This memo reports a search for the pressure at which AlCo (CsCl type) has an entropy at 298 K of 19.98 J/(K·mol of atoms), to within 0.09 J/(K·mol of atoms). All runs use PBEsol in Quantum ESPRESSO 7.5. Only the following settings can be checked: 0, 3, 6, 9 and 12 GPa.

At 0 GPa, the starting point, the result is 21.04 J/(K·mol of atoms). Run one was made at the end of the range and returned too high a value. That leaves settings on one side only. 3 GPa comes next and gives 20.53 J/(K·mol of atoms). On a linear estimate the target lies at about 6.2 GPa. Running at the nearest available setting, 6 GPa, yields 20.04 J/(K·mol of atoms). That is within tolerance of the target, so the search stops here.